This search looks for a crystal with a change in volume per atom of -1.844 %, within 0.100 %, among 12 tungsten-doped crystals. The change in volume per atom is calculated with PBE in Quantum ESPRESSO 7.5, one candidate at a time. Earlier calculations give the distance to the site's neighbours for every candidate. They are listed below.

```
candidate,crystal structure,defect,mean distance to neighbours (Å)
Ba3SrNb2O9,P-3m1,"W-doped, cell of 30 atoms",1.904
TiMoN2,P-6,"W-doped, cell of 36 atoms",2.121
ZrNi,Cmcm,"W-doped, cell of 24 atoms",2.597
Zr3Ti2Si3,P6_3/mcm,"W-doped, cell of 32 atoms",3.073
Zr2HfCN2,I4mm,"W-doped, cell of 30 atoms",2.295
ZrTi2N3,I4/mmm,"W-doped, cell of 30 atoms",2.223
GaIn3O6,R3,"W-doped, cell of 40 atoms",2.027
HfTi2CN2,P3m1,"W-doped, cell of 24 atoms",2.209
HfVO4,Pmn2_1,"W-doped, cell of 24 atoms",1.946
MoN,P6_3mc,"W-doped, cell of 32 atoms",2.168
TaNbCN,Pmm2,"W-doped, cell of 32 atoms",2.216
Li2HfMoO6,R3,"W-doped, cell of 40 atoms",1.942
```

For tungsten-doped crystals, earlier results show a trend. Where the distance to the site's neighbours is larger, the change in volume per atom is mostly smaller. The choice of candidates follows this trend.

The first calculation is for W-doped HfTi2CN2. The change in volume per atom is -1.499 %. The result lies above the target. The search moves to a larger distance to the site's neighbours. The next candidate is W-doped Zr2HfCN2, with 2.295 Å. It yields -0.957 %. For W-doped Zr2HfCN2, the value went the wrong way. The distance to the site's neighbours alone does not determine the result. The search goes on. Since the value is too high, the next crystal needs a larger distance to the site's neighbours. W-doped ZrNi has a distance to the site's neighbours of 2.597 Å. Its calculated value is -1.789 %. This crystal is the one that was looked for. The search ends here.